Finding the biaxial strain in the (0001) plane at which TaMoSe2S2 (P3m1) has the desired volume per atom

Runs with PBE+D3(BJ) in VASP 6.6.1 were used to locate the biaxial strain in the (0001) plane at which the volume per atom of TaMoSe2S2 (P3m1) equals 18.703 Å³ to within 0.050 Å³. Runs are restricted to the following settings: -2.25, -1.5, -0.75 and 0 %.

The first run, at -1.5 %, gives 18.815 Å³. So far the value is too high. The next setting follows from the fact that stretching a crystal usually gives it more volume, which points to -2.25 %. Its result is 18.575 Å³. There is no setting between -2.25 % and -1.5 %, and the target of 18.703 Å³ sits between their results without either being within the tolerance. The closest is -1.5 %, giving 18.815 Å³. A linear estimate for the target is about -1.85 %.